Calculations with rigid-ion Morse in LAMMPS 22 Jul 2025 are used to identify which of 11 crystals of space group I4/mmm has a transverse speed of sound of 4.14 km/s, within 0.06 km/s. The candidates are treated one at a time. For all candidates, the mean atomic mass is available beforehand. The values are as follows.

```
candidate      mean atomic mass (u)
Ba3Zr2O7                       58.9
Ba4ZrTiSn2O12                  55.9
Ca4Ti2SiGeO12                  27.4
Ba2SnO4                        65.3
Sr2SiO4                        38.2
Ba2ZrO4                        61.4
Sr3Al2O6                       37.5
Ba2SrCaTi4O12                  39.3
CaZn2O3                        36.5
Ba3Sn2O7                       63.5
Ca4ZnO5                        30.6
```

In earlier results for crystals of space group I4/mmm, the mean atomic mass and the transverse speed of sound mostly move in opposite directions: a higher mean atomic mass goes with a lower transverse speed of sound. This is used to select candidates. For Ba4ZrTiSn2O12, the first candidate, the calculated transverse speed of sound is 3.71 km/s. This is too low, so a crystal with a lower mean atomic mass is taken next: Ba2SrCaTi4O12, whose mean atomic mass is 39.3 u. It gives 4.08 km/s. The target is reached with Ba2SrCaTi4O12, whose calculated value is 4.08 km/s, after two runs.